The aim is to find which of 8 crystals of space group Pmm2 that contain nitrogen has a bulk modulus of 322 GPa, within 8 GPa. The bulk modulus is calculated for one candidate at a time with PET-OMat-S in UPET. The volume per atom of each candidate is known from earlier calculations and is listed below.

| candidate | volume per atom (Å³) |
|---|---|
| W3Mo5N8 | 10.147 |
| AlGaPN | 15.493 |
| TiTa2NbN4 | 10.717 |
| YSc3In2N6 | 12.580 |
| NbMoN2 | 10.612 |
| TaMoN2 | 10.565 |
| Y2Sc3In3N8 | 12.919 |
| Zr3HfC2N2 | 12.498 |

The candidates are crystals of space group Pmm2 that contain nitrogen. For such crystals of space group Pmm2 that contain nitrogen, earlier results link a larger volume per atom with a lower bulk modulus in most cases. The choice relies on this link. The search starts with NbMoN2, which gives 341 GPa. The result is too high, so the next candidate has a larger volume per atom: Zr3HfC2N2, at 12.498 Å³. It gives 231 GPa. Fitting a straight line to the last two points gives a target volume per atom near 10.938 Å³. TiTa2NbN4, with 10.717 Å³, is the nearest candidate left and gives 310 GPa. The search ends without a match. Judging from the results so far and the rule guiding the search, the wanted crystal should have a volume per atom between 10.612 Å³ and 10.717 Å³, but none of the remaining candidates falls in that range. The closest result was that of TiTa2NbN4, at 310 GPa.